Among 10 crystals that contain germanium, we look for one with a minimum direct gap within 0.07 eV of 1.98 eV. Calculations with LDA in GPAW are run for one candidate at a time.

The table below lists the mean nearest-neighbour distance of every candidate, taken from earlier calculations.

| candidate | mean nearest-neighbour distance (Å) |
|---|---|
| Si3Ge5 (P3m1) | 2.3864 |
| ZrGeO4 (P-4m2) | 1.9305 |
| Ba2HfGeO6 (P4/mmm) | 2.1195 |
| Al4Ge (R-3m) | 2.4694 |
| SiGe2 (P3m1) | 2.3930 |
| MgZnGe2O6 (R3) | 1.8896 |
| SiGe (P-3m1) | 2.3803 |
| HfGeO4 (P-4m2) | 1.9343 |
| TiGeSn2O8 (Cmm2) | 1.9313 |
| Si14GeSn (P-42m) | 2.3612 |

For crystals that contain germanium, earlier results show that mean nearest-neighbour distance and minimum direct gap mostly move in opposite directions: a larger mean nearest-neighbour distance usually means a smaller minimum direct gap. The choice follows from this.

The search starts with TiGeSn2O8, which gives 2.14 eV. The value exceeds the target, which points to a crystal with a larger mean nearest-neighbour distance. Ba2HfGeO6 has 2.1195 Å, and its calculation gives 1.99 eV. The search is therefore complete after two runs, and this crystal is the answer.